The question is which of 10 crystals that contain niobium reaches a maximum atomic spin moment of 0.9 μB to within 0.1 μB. Candidates are calculated one after another with rSCAN in VASP 6.6.1. The crystal structures had been relaxed beforehand with PBEsol. The density of states near the Fermi level of each candidate is known from earlier calculations and is listed below.

| candidate | DOS within 0.2 eV of the Fermi level (states/eV per atom) |
|---|---|
| TiNb2O6 (P-3m1) | 0.93 |
| TiNbCrN3 (P3m1) | 0.34 |
| Nb3Co3SiGe2 (P-62m) | 0.66 |
| Nb2VN3 (Immm) | 0.43 |
| NbFeCoSi (F-43m) | 0.22 |
| ZrNbVN3 (Imm2) | 0.40 |
| NbRuO4 (Cmmm) | 0.54 |
| NbCr2AlSe6 (R3) | 0.25 |
| Nb4CrN5 (P-6m2) | 0.24 |
| TiNbO4 (I-4m2) | 0.45 |

Among crystals that contain niobium, earlier calculations indicate that a higher density of states near the Fermi level usually goes with a smaller maximum atomic spin moment, and the search is guided accordingly. Candidate 1: NbCr2AlSe6. Result: 2.9 μB. This is too high, so a crystal with a higher density of states near the Fermi level is taken next: Nb3Co3SiGe2, with 0.66 states/eV per atom. It gives 0.7 μB. On a linear estimate the target corresponds to a density of states near the Fermi level of about 0.62 states/eV per atom. Among those left, NbRuO4 lies closest with 0.54 states/eV per atom. Its result is 0.9 μB. This is the crystal that was sought, and the search ends.